Among 9 crystals that contain nitrogen, one with a bulk modulus of 209 GPa, within 1 GPa, was searched for by calculating candidates one by one with PET-OMAD-S+D3(BJ) in UPET. Values of the formation energy from earlier calculations are available for all candidates and are collected in the table below.

```
candidate,structure,formation energy (eV/atom)
Zn2SiSnN4,Pc,-0.56
YSc2AlN4,Cmmm,-1.87
YScInN3,Imm2,-1.35
YSc2AlN4,Cm,-1.86
ScGa5N6,P3m1,-0.84
Sc2AlIn2N5,R3m,-1.09
Sc4AlInN6,C2/m,-1.67
Al4GaInN6,Cm,-1.12
Mg5ZnAl4N8,P1,-1.04
```

Guided by earlier results for crystals that contain nitrogen, candidates were chosen on the basis that a higher formation energy mostly goes with a lower bulk modulus among them. We began with YScInN3, whose bulk modulus comes out as 185 GPa. Next, YSc2AlN4 (Cm) was chosen for its lower formation energy of −1.86 eV/atom, since the previous value was too low. It yields 193 GPa. The result falls short of the target. Moving to a lower formation energy, we calculated YSc2AlN4 (Cmmm) (−1.87 eV/atom) and obtained 210 GPa. The search among crystals stopped here, with the sought crystal identified after three runs.